Target: an elastic constant C12 of 19 GPa for NaCl (rock salt), within 1 GPa. Variable: pressure. Method: PBEsol in VASP 6.6.1. Only the following settings are available: 0, 2, 4 and 6 GPa.

First run: 2 GPa, giving 14 GPa. This is too low. One run does not show the direction. A second run at 4 GPa gives 17 GPa. From the last two runs, a straight line puts the target at about 5.3 GPa. At 6 GPa the value is 20 GPa. This lies within the tolerance. The search ends.